We want the biaxial strain in the (001) plane at which the volume per atom of Li2WO4 (spinel) comes to 11.46 Å³, give or take 0.02 Å³, and we are finding it with SevenNet-l3i5 in SevenNet 0.13.0. The available settings are -2.4, -1.2, 0, +1.2 and +2.4 %, and nothing in between can be run.

Starting from +2.4 %, we get 11.61 Å³. Our current value is too high, and stretching a crystal usually gives it more volume. That tells us which side to search, so the next setting was +1.2 %, giving 11.47 Å³. We are now within the tolerance of the target, so no further runs are needed. In total the search took two runs.